The goal is the biaxial strain in the (0001) plane that brings the Fermi velocity of CoNi3 (R-3m) to 3.03 ×10⁵ m/s, within 0.02 ×10⁵ m/s. We calculate with PBEsol in VASP 6.6.1. The data set contains runs at -1.5, 0, +1.5 and +3 % only.

A first run at 0 % returns 2.91 ×10⁵ m/s.
Too low, but one run leaves the direction unknown. We therefore run at -1.5 %, which yields 3.03 ×10⁵ m/s.
That matches the target of 3.03 ×10⁵ m/s within the tolerance, and the search ends after two runs.